Aim: among 11 crystals of space group Fmmm, find one with a degree of spin polarisation near the Fermi level of 22 % (tolerance 2 %). Each candidate is calculated in turn with PBE, using SIESTA. Geometries: taken from a prior relaxation with PBEsol. The table gives the mean atomic mass of every candidate, already known before the search.

| candidate | mean atomic mass (u) |
|---|---|
| Fe2Co3Ni3 | 58 |
| FeNi | 57 |
| NbMnB | 53 |
| FeCoB | 42 |
| Fe2Co3Pd3 | 76 |
| MnGa2Hg2 | 119 |
| FeNiB | 42 |
| VMnB | 39 |
| MnFe2Co2 | 57 |
| MnFe2 | 56 |
| Fe2Co3Pt3 | 109 |

Earlier results for crystals of space group Fmmm show that those with a higher mean atomic mass mostly have a higher degree of spin polarisation near the Fermi level. Used this to choose the next candidate.

1. Started with VMnB. Its degree of spin polarisation near the Fermi level comes out at 1 %.
2. The value is too low, so the next pick has a higher mean atomic mass. Fe2Co3Ni3, with 58 u, gives 63 %.
3. That is above the target. Moved to a lower mean atomic mass with FeCoB, at 42 u. Result: 21 %.

Search finished with FeCoB, at 21 %, after three runs.